## Pressure required for a target lattice parameter c in Ga2O3 (R-3c)

Calculations with revPBE in GPAW 26.7.0 were used to find the pressure at which the lattice parameter c of Ga2O3 (R-3c) came to 13.6310 Å, to within 0.0080 Å. Runs were available for 0, 1.5, 3 and 6 GPa, and only for these.

Starting at 0 GPa, the calculation returned 13.7846 Å. The result up to this point was too high, and pressure usually shortens the lattice parameters. The search accordingly moved to 3 GPa, where the value was 13.7050 Å. A linear estimate from the last two runs put the target at about 5.8 GPa. The run was made at 6 GPa, the closest setting available, and gave 13.6301 Å. Since this met the target within the tolerance, the search was complete after three runs.

All runs are collected in the table below, in the sequence in which they were performed.

```json
[
  {"pressure (GPa)": 0, "c (Å)": 13.7846},
  {"pressure (GPa)": 3, "c (Å)": 13.7050},
  {"pressure (GPa)": 6, "c (Å)": 13.6301}
]
```